## Finding the pressure that gives MgAlInO4 (R3m) a wanted mean nearest-neighbour distance

We want the mean nearest-neighbour distance of MgAlInO4 (R3m) to come to 1.9385 Å, within 0.0010 Å, by changing the pressure. Calculations with PBEsol in VASP 6.6.1 show when it does. Keep in mind that runs can be done at 0, 1.5, 3, 4.5 and 6 GPa and nowhere in between.

Start with 6 GPa: the result is 1.9224 Å. The value is too low. Since pressure usually brings the atoms closer together, the next setting to try is 4.5 GPa, which gives 1.9275 Å. Draw a straight line through the last two results: it hits the target near 1.3 GPa. The nearest setting we can use is 1.5 GPa, and it gives 1.9382 Å. The result is within the tolerance, so no more runs are needed. The search took three runs.